## Which of the crystals that contain sulfur reaches a wanted volume per atom

I look among 11 crystals that contain sulfur for one with a volume per atom of 22.32 Å³ within 0.20 Å³, calculating each candidate in turn with r2SCAN+rVV10 in VASP 6.6.1.

Below, the candidates are listed with their known mean atomic mass.

```
candidate  structure  mean atomic mass (u)
Sb2S3          P-3m1                 67.94
TiSeS          P-3m1                 52.97
NaBiS2      I4_1/amd                 74.02
CdS         wurtzite                 72.23
Hf2Se3S         P3m1                104.33
GeSnSeS       P2_1/m                 75.59
Al3PSeS2          Cm                 36.43
VS2        CdI2 type                 38.35
YS         rock salt                 60.48
Zr2CS2        I4/mmm                 51.72
FePS3           C2/m                 36.60
```

I chose candidates with this in mind: among crystals that contain sulfur, earlier results show that the volume per atom is mostly larger where the mean atomic mass is higher.

I start with Sb2S3, whose volume per atom comes out at 24.63 Å³. Since the value is above the target, I choose Zr2CS2, whose mean atomic mass is lower at 51.72 u. Its result is 20.84 Å³. Drawing a straight line through the last two results, I expect the target at a mean atomic mass of about 58.05 u. YS, with 60.48 u, is nearest and gives 20.90 Å³. I am ending the search without a match. From the results so far and the rule that guided the search, the crystal I want should have a mean atomic mass between 60.48 u and 67.94 u, but none of the untried candidates falls in that range. The closest result was that of YS, at 20.90 Å³.